Calculations with PBE in VASP 6.6.1 are used to find the pressure at which the volume per atom of BaSrZr2O6 (Fm-3m) comes to 14.1 Å³, within 0.1 Å³. Only the settings 0, 4, 8 and 16 GPa are available for runs.

The search starts at 0 GPa, with a result of 14.8 Å³.

Here the value is too high, and pressure lowers the volume per atom. This points to 8 GPa as the next setting, which yields 14.1 Å³.

The result lies within the tolerance, and the search stops here.